# Crystals of space group I-42m: screening by mean nearest-neighbour distance

This entry searches 13 crystals of space group I-42m for a mean nearest-neighbour distance of 2.5872 Å within 0.0200 Å. Each candidate is calculated in turn with r2SCAN in VASP. For every candidate the mean atomic mass is available beforehand:

```
candidate   mean atomic mass (u)
W3P                          146
MgAg2SnS4                     61
B4SbP3                        32
GaCu2AgSe4                    78
LiInCd2Se4                    83
Cu2HgSnS4                     72
NbV8MoSi6                     48
Li2CdSnS4                     47
KNb2BiO6                      53
Rb2KNbO8                      36
KScHf2O6                      54
BaSrHf2O6                     68
CaCu2GeSe4                    69
```

The candidates are crystals of space group I-42m. Earlier results for crystals of space group I-42m indicate that a higher mean atomic mass mostly comes with a larger mean nearest-neighbour distance, and this guides which candidate is tried.

The first candidate is CaCu2GeSe4, with a mean nearest-neighbour distance of 2.4556 Å. Below target, so a higher mean atomic mass is needed. LiInCd2Se4, at 83 u, gives 2.5882 Å. LiInCd2Se4 comes out at 2.5882 Å, within tolerance, and the search ends after two runs.